At which biaxial strain in the (110) plane does the mean nearest-neighbour distance of VO2 (rutile) reach 1.923 Å, within 0.002 Å? We answer this with PBEsol calculations in Quantum ESPRESSO. Runs are possible only at -2.4, -1.2, 0, +1.2 and +2.4 %.

At -2.4 %, the first run gives 1.875 Å.

The value so far is too low. Since stretching a crystal usually moves its atoms apart, the next setting is -1.2 %. It gives 1.893 Å.

A linear estimate from the last two runs puts the target near +0.8 %. We run at +1.2 %, the closest setting, and get 1.915 Å.

Drawing a straight line through the last two results gives about +2.1 %. At +2.4 %, the nearest setting, the result is 1.923 Å.

This is within the tolerance, so the search ends.

The table below lists all runs in the order they were made.

| strain (%) | mean nearest-neighbour distance (Å) |
|---|---|
| -2.4 | 1.875 |
| -1.2 | 1.893 |
| 1.2 | 1.915 |
| 2.4 | 1.923 |